**The mean nearest-neighbour distance of VIr (Cmmm) as a function of share of V replaced by W**

For VIr (Cmmm), the share of V replaced by W is sought at which the mean nearest-neighbour distance equals 2.5276 Å to within 0.0060 Å. The calculations employ PET-OMat-S and were run in UPET 0.3.1. Runs are possible at 0, 25, 50, 75 and 100 % and at no other settings.

The initial run was made at 100 % and produced 2.6985 Å.

The first run used the setting at one end of the range, and its value came out too high. That leaves only the settings on one side, so 75 % is tried next. It gives 2.6516 Å.

On a straight-line estimate through the last two results, the target lies at about 9 %. The next run was therefore made at 0 %, the nearest possible setting, and gave 2.5164 Å.

The target is bracketed by the runs at 0 % and 75 %. An intermediate setting, 50 %, gives 2.5819 Å.

Since the target falls between the values obtained at 0 % and 50 %, an intermediate setting, 25 %, was chosen next. The result was 2.5316 Å.

The tolerance is met, and the search is accordingly closed.